The task is to find, among 9 crystals that contain nitrogen, a crystal with an electronic permittivity of 2.334 give or take 0.020. We work through the candidates one by one, using HLE16 in VASP. The atomic positions and cell shapes were relaxed in advance, using r2SCAN.

Earlier calculations provide the band gap of every candidate, as listed here.

```
candidate   structure  band gap (eV)
Ca3N2            R-3c          1.962
Ca2MgN2            Cc          1.890
Al2Ga3InN6      P-4m2          2.206
Ca3Mg3N4           C2          1.595
ScAl2Ga3N6      P-4m2          3.115
SiC2N4          Pn-3m          4.826
CaMg5N4            C2          1.726
YAl2Ga3N6       P-4m2          2.544
Mg3N2            R-3c          1.779
```

We can use what earlier results tell us about crystals that contain nitrogen. In these, the ones with a larger band gap mostly have a lower electronic permittivity, and this steers the search.

The first candidate is Ca2MgN2, and its electronic permittivity comes out at 5.451.

We are too high, which points to a crystal with a larger band gap. With 4.826 eV, SiC2N4 fits, and it gives 2.329.

This crystal matches the target of 2.334, so the search ends after two runs.